The goal is the biaxial strain in the (0001) plane at which TaSi4C5 (P3m1) has a volume per atom of 11.094 Å³, to within 0.030 Å³. Runs use PET-OMat-S in UPET. The calculations can be run at -1.5, -0.75, 0, +0.75 and +1.5 % and at no other settings.

The search begins at 0 %, with a result of 11.248 Å³.

The current result is too high, and stretching a crystal usually gives it more volume. The search therefore moves to -1.5 % and obtains 10.973 Å³.

A straight line through the two latest runs hits the target near -0.84 %, so the next run is at -0.75 %. It gives 11.106 Å³.

With this result inside the tolerance, the search is complete.